At what biaxial strain in the (0001) plane is the mean nearest-neighbour distance of MgCd2Te3 (P3m1) 2.807 Å, to within 0.001 Å? We find out with PBEsol calculations in VASP 6.6.1. Runs are possible only at -1, 0, +1 and +2 %.

Starting at −1 %, the calculation returns 2.789 Å. The value so far is too low. Since stretching a crystal usually moves its atoms apart, the next run uses +1 %. It gives 2.805 Å. The change points the right way but falls short. We continue to +2 % and get 2.810 Å. No setting reaches 2.807 Å within the tolerance. +1 % and +2 % are neighbours, and their results bracket the target, but neither lies within the tolerance. The closest is +1 %, with 2.805 Å. A straight line between the two results reaches 2.807 Å at about +1.4 %.